**Searching among crystals that contain silver for a target shear modulus**

The target is a shear modulus of 28.88 GPa, within 0.90 GPa, among 10 crystals that contain silver. Calculations with PBE in VASP 6.6.1 were done for one candidate at a time. For each of the candidates, the volume per atom is known from previous calculations. These values are given below.

```
candidate    structure  volume per atom (Å³)
NiAg3       Cu3Au type                16.041
Cs2AlAgBr6       Fm-3m                32.663
SrZrAg2Se4        Cmm2                25.949
K2InAgCl6        Fm-3m                28.830
Na2AgAs           Cmcm                23.437
AlAgPtIr          P4mm                15.473
NaLi2AgSe2       P-4m2                21.538
Cs2LaAgCl6       Fm-3m                34.058
K4AgAuSb2         C2/m                35.014
CrAgS2             R3m                18.425
```

The choice of candidates was guided by earlier results for crystals that contain silver, in which a larger volume per atom is mostly accompanied by a lower shear modulus.

The calculation for NaLi2AgSe2, the first candidate, gives 13.59 GPa. Since the result is too low, I moved to NiAg3, whose volume per atom is smaller at 16.041 Å³, and this gives 29.59 GPa. This lies close enough to the target of 28.88 GPa, so the search ended with this crystal after two runs.